For Si2GeN4 (R3m), the pressure is varied until the band gap equals 3.883 eV within 0.010 eV. Each run uses HSE06@PBE in GPAW 26.7.0. Before these calculations, all structures had been relaxed with r2SCAN. Runs are possible only at the following settings: 0, 4, 8 and 16 GPa.

Starting point: 8 GPa, with a result of 4.013 eV. The value is too high. With a single run the direction is unknown, so a second run follows at 16 GPa, giving 4.131 eV. The last two runs define a straight line that meets the target at about -0.8 GPa. At 0 GPa, the nearest setting available, the result is 3.882 eV. This is within the tolerance of the target, and the search stops after three runs.

For reference, the runs described above are listed below in order of execution.

| pressure (GPa) | band gap (eV) |
|---|---|
| 8 | 4.013 |
| 16 | 4.131 |
| 0 | 3.882 |